I wanted one of 11 crystals that contain arsenic with a minimum direct gap of 2.187 eV, within 0.070 eV. The candidates were calculated one by one with mBJ in VASP. Structural relaxation was done separately, with PBE, before any of these values were calculated. These are the candidates, along with their mean atomic mass, which is already known:

```
candidate          mean atomic mass (u)
AlGa2AsP2 (P3m1)                   50.5
GaInAs2 (P3m1)                     83.6
Y2Mg3As4 (P-43m)                   61.2
Al3SbAs2 (P3m1)                    58.8
Ga5Sb2As2P (Cm)                    77.3
Ga2AsP (P-4m2)                     61.3
GaBAs2 (P-4m2)                     57.6
NaBeAs (P6_3/mmc)                  35.6
Ga4SbAs2P (Pm)                     72.7
Al5Sb2As2P (Cm)                    55.9
In3As2P (I-4m2)                    87.5
```

What helps here is that, in earlier results for crystals that contain arsenic, a higher mean atomic mass has mostly come with a smaller minimum direct gap. So the mean atomic mass can guide which one to check.

1. I started with In3As2P, which gives 0.653 eV.
2. That's below the target. Next is Al5Sb2As2P, whose mean atomic mass is lower at 55.9 u, and it gives 1.540 eV.
3. Too low. Moving to a lower mean atomic mass, the next candidate is NaBeAs (35.6 u), which gives 2.613 eV.
4. That's too high, so next is a crystal with a higher mean atomic mass: AlGa2AsP2, at 50.5 u. It gives 2.247 eV.

This one meets the target of 2.187 eV, so the search ends here after four runs.